Finding the thickness of a film with (100) faces at which the net spin moment per atom of Co2Sb (P4/nmm) is 0.790 μB, within 0.010 μB, took several PBEsol calculations in GPAW 26.7.0, which I describe below. I should add that I can only run the calculations at 3.7, 5.6, 7.4 and 9.3 Å and at nothing in between.

The first run, at 9.3 Å, gave 0.681 μB. With the first run at the very end of the range and its value too low, there was just one direction left to go. 7.4 Å came next and gave 0.755 μB. This was in the right direction but still short, so I continued to 3.7 Å and got 0.889 μB. With the target somewhere between the results at 3.7 Å and 7.4 Å, I chose 5.6 Å, between the two, and obtained 0.789 μB. Since this lies within the tolerance, the search was complete after four runs.